## Screening crystals that contain cadmium by volume per atom

We look for a crystal among 8 crystals that contain cadmium whose volume per atom is 39.5 Å³, within 0.7 Å³. The volume per atom is calculated with PBE+rVV10L, using VASP 6.6.1, for one candidate after the other. Before the search begins, the mean atomic mass is known for every candidate. The table lists these values.

```
candidate          mean atomic mass (u)
CaLi4CdSi2 (R-3m)                  29.6
CdSe (wurtzite)                    95.7
CaLi4CdGe2 (R-3m)                  40.7
CdSnSb2 (P3m1)                    118.7
CdTe (wurtzite)                   120.0
CdPbI4 (R-3m)                     137.9
CdS (wurtzite)                     72.2
CaLi4CdSn2 (R-3m)                  52.2
```

For crystals that contain cadmium, a higher mean atomic mass has mostly gone together with a larger volume per atom in earlier results, and this helps us decide which candidate to try.

The first candidate is CdSnSb2, with a volume per atom of 35.6 Å³. That is too low. Moving to a higher mean atomic mass, we take CdPbI4, whose mean atomic mass is 137.9 u. Its result is 39.8 Å³. This result meets the tolerance, so this crystal is the one we wanted.